We look for the pressure at which BiSbSe3 (R3m) has a lattice parameter c of 26.580 Å (to within 0.030 Å), using vdW-DF-cx in SIESTA. Runs can be performed at 0, 2, 4 and 8 GPa, but not at any intermediate setting.

Starting at 0 GPa, we obtain 27.054 Å.

So far the value is too high. We know that pressure usually shortens the lattice parameters, so the search continues with 4 GPa and obtains 26.595 Å.

The result falls within the tolerance, and no further runs are needed.